Using PBE in GPAW, we determined the biaxial strain in the (100) plane required for the strain normal to the plane of VMnB4 (Pmmm) to equal 0.484 % within 0.090 %. Runs are available at -2.4, -1.2, +1.2 and +2.4 % and at no other settings.

The first calculation, at -2.4 %, gave 0.957 %.

The next setting, -1.2 %, was selected on physical grounds: the value so far was too high, and a crystal that is stretched in a plane usually gets thinner across it. This run gave 0.466 %. With this value inside the tolerance, the search was concluded.